Which of 14 crystals of three elements has a density of 6.505 g/cm³, to within 0.200 g/cm³? The density is obtained candidate by candidate from SevenNet-l3i5 calculations in SevenNet.

The candidates and their previously known mean atomic mass are as follows.

```
candidate  structure  mean atomic mass (u)
Lu2Sn2O7        C2/m                 63.58
AgHgN          P-6m2                107.49
LaAgO2          R-3m                 69.69
Ni2RuGe      Heusler                 72.77
NbNO          P2_1/c                 40.97
Ca3ZnO4        Pm-3m                 31.20
HfWN2          P-3m1                 97.59
YTi3N          Pm-3m                 49.30
Sc2MnSe4      spinel                 65.82
Si2Ge3Sn3       P3m1                 78.77
Sr5AlHg4      P4/mmm                126.74
Co2SiGe         Pmma                 54.65
Li2ClF        P4/mmm                 17.08
MgZn2O3           Cm                 33.84
```

For crystals of three elements, previous results show a higher density in most cases where the mean atomic mass is higher. This relation directs the search. The initial calculation, for NbNO, yields 6.125 g/cm³. A result below the target calls for a crystal with a higher mean atomic mass. The next candidate, YTi3N (49.30 u), gives 4.981 g/cm³. The result for YTi3N moved away from the target, contrary to the rule of thumb, so the mean atomic mass does not determine the outcome alone. The search continues. Since the result is too low, Lu2Sn2O7 is chosen next for its higher mean atomic mass (63.58 u). Its calculation yields 6.687 g/cm³. The result matches the target of 6.505 g/cm³ within the tolerance, so this is the crystal that was looked for.